The aim is to determine the biaxial strain in the (0001) plane for which Ga4Te2SeS (P3m1) attains a volume per atom of 27.214 Å³, within a tolerance of 0.080 Å³. The calculations are carried out in the unnamed plane-wave code with PBE+D3(BJ). Calculations are available only at the following settings: -2.4, -1.2, 0, +1.2 and +2.4 %.

Starting at 0 %, the value obtained is 26.446 Å³. So far the result is too low. It is known that stretching a crystal usually gives it more volume. The search therefore moves to +2.4 %, which yields 27.167 Å³. The result is within the tolerance, so no further run is needed. In total, two runs were made.